Picking a crystal by its net spin moment per atom among crystals of space group P4/mmm that contain nickel

Target: a net spin moment per atom of 0.293 μB, with a tolerance of 0.060 μB, from a pool of 10 crystals of space group P4/mmm that contain nickel. We calculate candidates one by one with PBE in CP2K 2026.2. Before these calculations, the structures had been relaxed with PBEsol. Here is the density of states near the Fermi level of each candidate, as found in earlier calculations.

| candidate | DOS within 0.2 eV of the Fermi level (states/eV per atom) |
|---|---|
| La2ZrNiO6 | 0.18 |
| MnFeNi6 | 0.65 |
| NiPd | 1.53 |
| La2HfNiO6 | 0.16 |
| Mn2FeNi | 0.78 |
| Al4CoNiIr2 | 0.39 |
| Hf5Co4Ni | 0.71 |
| La2TiNiO6 | 0.16 |
| FeCo2Ni | 0.84 |
| MnNi6Pt | 1.40 |

In earlier results for crystals of space group P4/mmm that contain nickel, the net spin moment per atom was mostly larger where the density of states near the Fermi level was higher. This tells us which candidate to try next.

The first calculation, for FeCo2Ni, gives a net spin moment per atom of 1.627 μB.

Since that is too high, we choose La2HfNiO6, with a lower density of states near the Fermi level of 0.16 states/eV per atom, and obtain 0.074 μB.

A straight line through the last two results puts the target at a density of states near the Fermi level of about 0.26 states/eV per atom. The nearest remaining candidate is La2ZrNiO6, at 0.18 states/eV per atom, and it gives 0.114 μB.

That is too low, so the next pick has a higher density of states near the Fermi level: Al4CoNiIr2, at 0.39 states/eV per atom. It gives 0.055 μB.

That run for Al4CoNiIr2 moved away from the target. Density of states near the Fermi level does not settle it by itself, and we carry on. Since that is too low, we choose Hf5Co4Ni, with a higher density of states near the Fermi level of 0.71 states/eV per atom, and obtain 0.317 μB.

That is close enough to 0.293 μB. This crystal is the answer, and the search took five runs.